We searched for the strain along [1-100] under uniaxial stress that brought the band gap of BN (P6_3/mmc) to 4.923 eV, to within 0.010 eV, using G0W0@PBE calculations in VASP. The calculations started from structures that had already been relaxed with rev-vdW-DF2. Only a fixed set of settings was available for the simulations: -1.5, 0, +1.5 and +3 %.

The search began at 0 %, which gave 5.073 eV. The value was above the target, but one run gave no direction, so the next was made at +3 %, giving 4.920 eV. That settled it. The result lay within the tolerance, and two runs had been enough. Interpolated from the runs, the setting for exactly 4.923 eV came out at about +2.94 %.